At which pressure does the basal-plane product of resistivity and mean free path of Ag (P6_3/mmc) reach 8.274 ×10⁻¹⁶ Ω m², within 0.010 ×10⁻¹⁶ Ω m²? PBEsol calculations in the unnamed code answer this. Calculations are available only at the following settings: 0, 2.5, 5 and 7.5 GPa.

The run at 0 GPa comes first and gives 8.425 ×10⁻¹⁶ Ω m². A value that is too high at an extreme setting leaves one direction open. The search moves to 2.5 GPa, which gives 8.356 ×10⁻¹⁶ Ω m².

By a linear estimate, the target lies at about 5.5 GPa. The next run uses the nearest available setting, 5 GPa, and gives 8.268 ×10⁻¹⁶ Ω m². This is within the tolerance, which ends the search after three runs.